The goal is a crystal with a net spin moment per atom of 1.25 μB, within 0.04 μB, from a pool of 9 crystals of space group P4mm. Calculations with LDA, run in SIESTA, check the candidates one by one. The atomic positions and cell shapes were taken from PBE relaxations done beforehand.

The table shows the density of states near the Fermi level for every candidate, taken from earlier calculations.

```
candidate    DOS within 0.2 eV of the Fermi level (states/eV per atom)
Ni2PdPt                                                           1.58
MnFeCo3Ni3                                                        1.26
MnNi2Pd                                                           1.25
FeCo3Ni3Pt                                                        1.20
FeCo3Ni3Pd                                                        1.22
Zr2TiVN4                                                          0.56
Fe2CoNi2Pt5                                                       1.13
Co2NiCu4Pt                                                        0.77
Co2Cu4PtRu                                                        0.79
```

Within crystals of space group P4mm, earlier results link a higher density of states near the Fermi level to a larger net spin moment per atom in most cases. That link steers the choice. For Zr2TiVN4, the first candidate, the result is 0.08 μB. That is too low, so the next candidate should have a higher density of states near the Fermi level: MnFeCo3Ni3, at 1.26 states/eV per atom. It gives 1.43 μB. A straight-line estimate from the last two runs calls for a density of states near the Fermi level of around 1.17 states/eV per atom. Next comes FeCo3Ni3Pt, the nearest remaining candidate at 1.20 states/eV per atom, which gives 1.24 μB. That is close enough to the target to end the search, after three runs, with this crystal.